**Search over biaxial strain in the (11-20) plane for a set mean nearest-neighbour distance in ScAlCu2O4 (P-6m2)**

Calculations with PBEsol, run in VASP 6.6.1, are used to find the biaxial strain in the (11-20) plane at which ScAlCu2O4 (P-6m2) has a mean nearest-neighbour distance of 1.8551 Å to within 0.0030 Å. Calculations are restricted to -1.5, 0, +1.5 and +3 %, with no values in between.

Starting at 0 % gives 1.8796 Å. With the result too high and given that stretching a crystal usually moves its atoms apart, the search moves to -1.5 %: 1.8556 Å. The result is close enough to the target, and no further runs are needed.